Task for Ni3PtSi4 (R3): tune the share of Si replaced by Al until the density of states near the Fermi level hits 0.362 states/eV per atom, within 0.005 states/eV per atom. All runs use PBE in VASP. The only settings we can calculate are 0, 6.25, 12.5 and 25 %.

We start at 6.25 % and get 0.385 states/eV per atom. That is too high, and one run does not show which way to go. A second run at 0 % gives 0.411 states/eV per atom. The linear estimate from the last two runs points to 11.8 %. We run at 12.5 %, the closest setting we have, and get 0.359 states/eV per atom. The result falls within the tolerance, and the search ends.